Question: which of 13 crystals of two elements has a minimum direct gap of 5.88 eV, within 0.20 eV? The minimum direct gap is calculated with rSCAN in Quantum ESPRESSO, one candidate at a time. Before these calculations, the crystal structures had been relaxed with r2SCAN.

The mean atomic mass of each candidate is already known:

| candidate | structure | mean atomic mass (u) |
|---|---|---|
| NbO2 | I4_1/a | 41.63 |
| AgI | zinc blende | 117.39 |
| ZrS2 | P2_1/c | 51.78 |
| SiO2 | Fd-3m | 20.03 |
| SiO2 | P4_12_12 | 20.03 |
| Si3N4 | P6_3/m | 20.04 |
| AgCl | rock salt | 71.66 |
| ZrS2 | P4_2/nmc | 51.78 |
| NaCl | rock salt | 29.22 |
| RuSi | P2_13 | 64.58 |
| Li3P | P6_3/mmc | 12.95 |
| MgO | rock salt | 20.15 |
| KS | P-62m | 35.58 |

Earlier results for crystals of two elements show that a higher mean atomic mass mostly goes with a smaller minimum direct gap, which guides the choice.

Starting with MgO, the calculated minimum direct gap is 5.62 eV. To go up, the next choice is SiO2 (Fd-3m), whose mean atomic mass of 20.03 u is lower. It gives 5.99 eV. That matches the target of 5.88 eV, so this is the crystal sought, found after two runs.